# Sc2Si2O7 (C2/m): reaching a target in-plane stress by varying the biaxial strain in the (001) plane

Using LAMMPS 22 Jul 2025 with rigid-ion Morse, we search for the biaxial strain in the (001) plane at which the in-plane stress of Sc2Si2O7 (C2/m) equals −2.464 GPa to within 0.500 GPa. For this question, results are available only for -2, -1, +1 and +2 %.

We start with +1 % and obtain 2.248 GPa.

We know that more stretching needs more tensile stress. With the current value too high, this points to −1 % as the next setting, and the run there gives −2.425 GPa.

Since this falls within the tolerance, the search ends after two runs.